Target: a strain normal to the plane of 2.6 % for Zr2HfTiO8 (P-1), with a tolerance of 0.2 %. The setting to vary is the biaxial strain in the (001) plane, and the calculations use PBEsol in VASP 6.6.1. The settings available for the runs are -3, -1.5, +1.5 and +3 %, and no others.

The search opens with a run at +1.5 %, which gives −1.2 %. Our value is too low, and a crystal that is stretched in a plane usually gets thinner across it. The search therefore moves to −1.5 %, where we get 1.3 %. A straight line through the last two runs reaches the target at about −3.1 %. The nearest available setting is −3 %, which gives 2.5 %. The result matches the target within the tolerance, so we stop here.